Search over pressure for the target mean nearest-neighbour distance of SiGeSn2 (P3m1)

The task is to determine the pressure that brings the mean nearest-neighbour distance of SiGeSn2 (P3m1) to 2.5836 Å within 0.0030 Å. All runs use GFN1-xTB in tblite 0.8.0. Runs are available only at the following settings: 0, 1.5, 3 and 4.5 GPa.

The first run, at 4.5 GPa, gives 2.5675 Å.

Pressure usually brings the atoms closer together. With the value too low, this points to 3 GPa as the next setting. Result: 2.5836 Å. The result meets the target of 2.5836 Å within tolerance. The search ends after two runs.